We sought the number of layers at which the energy above the bulk of MoTeSe (P6_3mc) reaches 0.680 J/m², within 0.005 J/m², using PBE+D3(BJ) calculations in VASP. Calculations are available only at 1, 2, 3 and 5 layers.

The initial run at 1 layer resulted in 0.612 J/m². Starting at the limit of the range, the first run gave too low a value. The remaining settings all lie on one side of it. Of these, 3 layers comes next. Its run gives 0.678 J/m². This meets the tolerance. In total, the search required two runs.